### ZnNi (CsCl type): setting the density of states near the Fermi level through the choice of strain along [001] under uniaxial stress

I searched for the strain along [001] under uniaxial stress that gives ZnNi (CsCl type) a density of states near the Fermi level of 0.605 states/eV per atom, accepting a deviation of 0.005 states/eV per atom. All runs used PBE with Quantum ESPRESSO. Please keep in mind that only -3.6, -2.4, -1.2 and 0 % can be computed. Intermediate settings are not accessible.

At −2.4 %, the calculation gives 0.556 states/eV per atom. That is too low, and a single run does not show which way to go, so the next run was at −3.6 %. It gave 0.511 states/eV per atom. Linearly, the target would be reached at about −1.1 %. The nearest setting available is −1.2 %, and it yields 0.591 states/eV per atom. The direction was correct but the step too short, so I went on to 0 %, which gave 0.603 states/eV per atom. The result is within the tolerance, which ends the search after four runs.